The workflow calculates the shear modulus of 11 crystals of space group Cmmm, one at a time. It stops when a result lies within 4.00 GPa of 88.20 GPa. The calculations use r2SCAN in VASP 6.6.1. The following table lists the formation energy of each candidate. These values come from earlier calculations.

| candidate | formation energy (eV/atom) |
|---|---|
| HfSnO4 | -2.8929 |
| Al3Ni5 | -0.5749 |
| ZrGeO4 | -2.7071 |
| TiSi3O8 | -2.9577 |
| NbMo | -0.0855 |
| Si2SnPbO8 | -1.9963 |
| Hg4TeSe3 | -0.0744 |
| Sn4TeSe3 | -0.3598 |
| TiGeO4 | -2.5866 |
| ScWO4 | -2.8610 |
| SnSiO4 | -2.2673 |

The choice of candidates is guided by earlier results for crystals of space group Cmmm. In these, the shear modulus is mostly lower when the formation energy is higher. The first calculation is for NbMo. The shear modulus is 71.03 GPa. The result lies below the target. The search moves to a lower formation energy. The next candidate is Al3Ni5, with -0.5749 eV/atom. It yields 86.74 GPa. This crystal is the one that was looked for. The search ends here.